Tuning the volume per atom of GaCu6Pt (P4/mmm) through the biaxial strain in the (110) plane

To find the biaxial strain in the (110) plane that gives GaCu6Pt (P4/mmm) a volume per atom of 12.81 Å³ (within 0.02 Å³), I ran GPAW with PBE at several settings. The calculations can only be done at -3, -2, -1 and 0 %, so those are the values to pick from.

I began with a run at 0 %. It came out at 12.94 Å³. We are too high at this point. It is known that stretching a crystal usually gives it more volume. That points to −1 %, which gives 12.81 Å³. This lies within the tolerance of the target. The search took two runs.